Calculations with CHGNet 0.3.0 in the chgnet package are used to identify which of 14 crystals that contain oxygen has a transverse speed of sound of 1.8 km/s, within 0.1 km/s. The candidates are treated one at a time.

Prior to the search, the mean atomic mass of each candidate is known. These values are given below.

```
candidate	mean atomic mass (u)
LiNbFeBiO6 (Pm)	46.1
ZnCd5O6 (P31m)	60.3
La2CoO4 (I4/mmm)	57.2
Na2TaOsO6 (R-3)	51.3
TiZn2Ni2SiO8 (Imm2)	32.3
ZnAl2O4 (spinel)	26.2
BaZrFe2O6 (R3)	43.6
Sr3HfVO7 (I4mm)	50.4
NbW2O8 (Cmmm)	53.5
La2ScFeO6 (P4/mmm)	47.5
NbVIr2O8 (Immm)	54.7
Al2O3 (C2/m)	20.4
Ba2Fe2Se2OF2 (I4/mmm)	66.5
ZrTi2NbO8 (C2/m)	34.0
```

In earlier results for crystals that contain oxygen, the mean atomic mass and the transverse speed of sound mostly move in opposite directions: a higher mean atomic mass goes with a lower transverse speed of sound. This is used to select candidates. The first crystal calculated is La2CoO4, with the result 2.3 km/s. The result lies above the target. Moving to a higher mean atomic mass, the next candidate is Ba2Fe2Se2OF2, at 66.5 u, and it gives 1.8 km/s. The search is complete, since this crystal meets the target, 1.8 km/s.